We have 14 films with (10-10) faces and want one with an ionisation energy of 6.3 eV, give or take 0.1 eV. The ionisation energy is calculated with HSE06@PBE, using GPAW 26.7.0, for one crystal at a time. The structures used here had already been relaxed with another method, r2SCAN.

From earlier calculations we already know the band gap of every candidate. These values are collected in the following table.

```
candidate         crystal structure             film  band gap (eV)
Ga6SbAs5(10-10)                P31m            6.1 Å           1.29
MgS(10-10)                 wurtzite            3.5 Å           4.65
CdPbSe2(10-10)               P6_3mc            7.3 Å           2.09
SiC(10-10)                   P6_3mc  8.0 Å, H-capped           3.77
AlAs(10-10)                wurtzite           10.5 Å           2.28
MgO(10-10)                 wurtzite           11.4 Å           4.51
Ga2InP3(10-10)               P6_3mc            6.8 Å           1.98
CsICl2(10-10)                  R-3m            3.6 Å           4.04
LaYO3(10-10)                    R32            3.5 Å           4.58
AlGaInAs3(10-10)             P6_3mc            3.5 Å           2.30
Mg3Se2S(10-10)                P-3m1           13.1 Å           1.76
HfGeO4(10-10)                P6_3mc            5.2 Å           2.94
CdPbSeS(10-10)               P6_3mc            7.1 Å           2.30
ZnPbSeS(10-10)               P6_3mc            6.8 Å           2.73
```

For films with (10-10) faces, earlier results give a useful rule: the band gap and the ionisation energy mostly rise together, so a larger band gap points to a higher ionisation energy. We let this guide the search. We begin with AlAs(10-10), which gives 5.7 eV. The result is below the target, so the next candidate should have a larger band gap. We take HfGeO4(10-10), whose band gap is 2.94 eV, and get 7.0 eV. The linear estimate gives a band gap of about 2.58 eV. The nearest candidate left is ZnPbSeS(10-10), whose band gap is 2.73 eV, and its result is 5.9 eV. After three runs, the search ends without a match. The results so far, together with the rule that guided the search, place the wanted crystal at a band gap between 2.73 eV and 2.94 eV, but none of the untried candidates falls in that range. The closest result was that of ZnPbSeS(10-10), at 5.9 eV.